Which of these 9 crystals that contain nitrogen reaches a Young's modulus of 350 GPa within 10 GPa? Running them in turn with PET-OMAD-S in UPET.

Formation energy of the candidates, from earlier calculations:

| candidate | structure | formation energy (eV/atom) |
|---|---|---|
| Ti2NbCN2 | P3m1 | -1.471 |
| Ga3InAsN3 | Cm | -0.116 |
| MgTiIn2N4 | P-6m2 | -0.494 |
| Sc2Al2InN5 | C2/m | -1.257 |
| ZrHf3Ti2C3N3 | P31m | -1.284 |
| TiV2N | P4/nmm | -0.997 |
| ScGaIn2N4 | R-3m | -0.443 |
| YSc2InN4 | Cm | -1.432 |
| ZrHf2C2N | P3m1 | -1.373 |

Among crystals that contain nitrogen, earlier results link a higher formation energy to a lower Young's modulus in most cases. The choice follows this. Run 1 is TiV2N. Its Young's modulus comes out at 193 GPa. This is below the target, so a crystal with a lower formation energy is next: Ti2NbCN2, with -1.471 eV/atom. It gives 402 GPa. From the last two results, a straight line points to a formation energy of about -1.353 eV/atom. Ran ZrHf2C2N (-1.373 eV/atom): 397 GPa. Over target, so higher formation energy next. Candidate Sc2Al2InN5, formation energy -1.257 eV/atom. Result: 344 GPa. The crystal we looked for is found. The search ends.